Setting the band gap of Sn3Se4S2 (single layer) through the share of Se replaced by O

Using HSE03 in VASP, I looked for the share of Se replaced by O that brings the band gap of Sn3Se4S2 (single layer) to 1.79 eV, to within 0.09 eV. The relaxation of the structures was done separately, with PBEsol, before these calculations. Keep in mind that we can run it at 0, 25, 50, 75 and 100 %, and at no other setting.

The first run, at 0 %, gave 1.56 eV. The first run was at one end of the available settings, and its result came out too low. That leaves only the settings on one side, so the next run used 25 %, which gives 1.79 eV. This result is close enough to 1.79 eV, so no further runs are needed. The search took two runs in total.